# Target band gap of GaN (zinc blende) and the corresponding pressure

We require the pressure that brings the band gap of GaN (zinc blende) to 1.61 eV (tolerance 0.02 eV). Runs were made with the unnamed code at the PBE level. Calculations can only be run at the following settings: -2, -1, 0, 0.9, 2.1, 4.5, 9, 15, 22.5 and 30 GPa.

At 22.5 GPa the result is 2.21 eV.
The result exceeds the target, but one run cannot show the trend. A second run at 30 GPa gives 2.38 eV.
A straight line through the last two runs suggests -3.97 GPa. The nearest setting that can be used is -2 GPa, giving 1.46 eV.
On a linear estimate the target lies at roughly 3.22 GPa, so the next run was at 2.1 GPa. It gives 1.62 eV.
This meets the target of 1.61 eV within tolerance. The search is complete after four runs.